## Progress report: searching films that contain chlorine for a chosen electron affinity

The question is which of 13 films that contain chlorine has an electron affinity of 2.2 eV, within 0.1 eV. We calculate the electron affinity with HSE06@PBE in GPAW 26.7.0, one candidate at a time. We did not relax the structures with the same method. They had been relaxed with PBEsol before these calculations. We start from the band gap of each candidate, which earlier calculations provide:

| candidate | crystal structure | film | band gap (eV) |
|---|---|---|---|
| Na3Li3I2Cl4(110) | P2/m | 10.4 Å | 4.2 |
| KTlCl2(10-10) | P-3m1 | 11.2 Å | 4.6 |
| Na3Li2Cl5(001) | – | 14 Å, Li at the surface | 6.3 |
| CsCl(110) | CsCl type | 8.6 Å | 5.6 |
| Ca2SbCl(11-20) | P3m1 | 11.4 Å | 1.9 |
| BaSrCl4(101) | P4/mmm | 8.2 Å | 6.5 |
| Na3YCl6(11-20) | R-3 | 7.0 Å | 6.1 |
| BaHCl(100) | P4/nmm | 10.9 Å | 4.4 |
| NaClO4(001) | Cmcm | 14.2 Å | 7.6 |
| Cs5RbCl6(10-10) | P-3m1 | 12.6 Å | 4.5 |
| AgBi2S3Cl(010) | P2_1/m | 7.9 Å | 1.9 |
| Na5Br2Cl3(001) | C2/m | 12.8 Å | 5.7 |
| BaCl2(10-10) | – | 14 Å, Cl at the surface | 6.0 |

A useful guide comes from earlier results for films that contain chlorine: where the band gap is larger, the electron affinity is mostly smaller.

We started with BaCl2(10-10), which gives 1.8 eV.

This falls short of the target. A candidate with a smaller band gap is needed, and CsCl(110), with a band gap of 5.6 eV, gives 0.8 eV.

Here the rule of thumb fails. CsCl(110) moves away from the target, so more than the band gap matters. Since the value is too low, we picked AgBi2S3Cl(010), which has a smaller band gap of 1.9 eV. The result is 4.0 eV.

Drawing a straight line through the last two results, we expect the target at a band gap of roughly 4.0 eV. Na3Li3I2Cl4(110), with 4.2 eV, is the nearest remaining candidate and gives 2.2 eV.

The result lies close enough to 2.2 eV, which makes this crystal the one we wanted. The search ended after four runs.